Calculations with r2SCAN in VASP are used to find at which biaxial strain in the (001) plane the density of Ca3Hf3Cd2C2 (P-4m2) equals 6.957 g/cm³, within 0.030 g/cm³. Calculations are available only at -3, -1.5, 0, +1.5 and +3 %.

At +3 %, the first calculation gives 6.828 g/cm³. The value found up to this point is too low. Stretching a crystal usually lowers its density, so the search moves to +1.5 %, where the result is 6.959 g/cm³. That is close enough to the target of 6.957 g/cm³, and the search stops here.